Finding the biaxial strain in the (001) plane that gives TiZn (CsCl type) a set mean nearest-neighbour distance

For TiZn (CsCl type), we search for the biaxial strain in the (001) plane that brings the mean nearest-neighbour distance to 2.694 Å. A result within 0.001 Å counts as a match. The method is PBEsol, and the program is VASP. The runs are limited to -1.6, -0.8, 0, +0.8 and +1.6 %.

At 0 %, the first run gives 2.684 Å.
It is known that stretching a crystal usually moves its atoms apart. The current value is too low, so the next setting was +1.6 %. This run gave 2.694 Å.
That is close enough to the target of 2.694 Å. The search stops here.